### Screening of crystals that contain gallium for a target minimum direct gap

The search covers 9 crystals that contain gallium, with the aim of finding a minimum direct gap of 3.647 eV (tolerance 0.100 eV). Candidates were calculated one after another with LDA in SIESTA. The volume per atom of each candidate, taken from earlier calculations, is listed below.

| candidate | structure | volume per atom (Å³) |
|---|---|---|
| Al2Ga2InP5 | Cm | 21.01 |
| AlGaS3 | R32 | 17.34 |
| Al3GaO6 | R-3 | 9.11 |
| Ga3InAsP3 | P3m1 | 21.84 |
| AlGa2InO6 | R3 | 9.95 |
| GaSe | P-6m2 | 23.82 |
| GaInHgSe4 | Aem2 | 25.79 |
| Al3Ga2InAs6 | Pm | 23.27 |
| Ga4As3P | Cm | 21.72 |

The choice of candidates relied on earlier results for crystals that contain gallium, in which the minimum direct gap is mostly smaller where the volume per atom is larger.

First, Al2Ga2InP5 was calculated. The result is 1.738 eV.

The value lies below the target. AlGa2InO6, whose volume per atom is smaller at 9.95 Å³, was calculated next and gives 2.976 eV.

The result is too low. The next candidate, Al3GaO6, has a smaller volume per atom (9.11 Å³) and gives 5.024 eV.

The search ended without a match. From the results obtained and the selection rule, the target crystal is expected to have a volume per atom between 9.11 Å³ and 9.95 Å³, but none of the untried candidates falls in this interval. The closest value was obtained for AlGa2InO6, at 2.976 eV.